# A search among iridium-doped crystals for a given substitution energy

Which of 12 iridium-doped crystals has a substitution energy of 0.8 eV, within 0.1 eV? The substitution energy is calculated with HSE06 in the unnamed code, one candidate at a time. The table lists the distance to the site's neighbours of the candidates, as obtained in earlier calculations.

```
candidate    crystal structure                      defect  mean distance to neighbours (Å)
Ti                         hcp  Ir-doped, cell of 36 atoms                            2.860
Al2Ru                     Fddd  Ir-doped, cell of 48 atoms                            2.653
TiPt3               Cu3Au type  Ir-doped, cell of 32 atoms                            2.742
Al6CoRh2Ru3               Cmmm  Ir-doped, cell of 48 atoms                            2.595
Ru                         hcp  Ir-doped, cell of 36 atoms                            2.663
AlRu                 CsCl type  Ir-doped, cell of 32 atoms                            2.567
TaAlCo2                Heusler  Ir-doped, cell of 32 atoms                            2.631
AgPt3               Cu3Au type  Ir-doped, cell of 32 atoms                            2.774
Al3Ru4Mo                I4/mmm  Ir-doped, cell of 32 atoms                            2.618
LiLa2FeO6                  R-3  Ir-doped, cell of 40 atoms                            1.941
Si3N4                   P6_3/m  Ir-doped, cell of 42 atoms                            1.959
AlPt                     P2_13  Ir-doped, cell of 32 atoms                            2.578
```

The choice of candidates follows a trend seen in earlier results for iridium-doped crystals, where a larger distance to the site's neighbours mostly goes with a lower substitution energy.

The search starts with Ir-doped Ti, which gives −1.1 eV.

The value lies below the target, so Ir-doped TaAlCo2, whose distance to the site's neighbours is smaller at 2.631 Å, is calculated next. It gives −1.2 eV.

Against the rule of thumb, Ir-doped TaAlCo2 moved the result away from the target. The distance to the site's neighbours is therefore not the only factor, and the search goes on. Since the value falls short of the target, a crystal with a smaller distance to the site's neighbours is chosen next. This is Ir-doped AlPt, at 2.578 Å, which gives 0.8 eV.

At 0.8 eV, the result for Ir-doped AlPt meets the target. In total, three runs were made.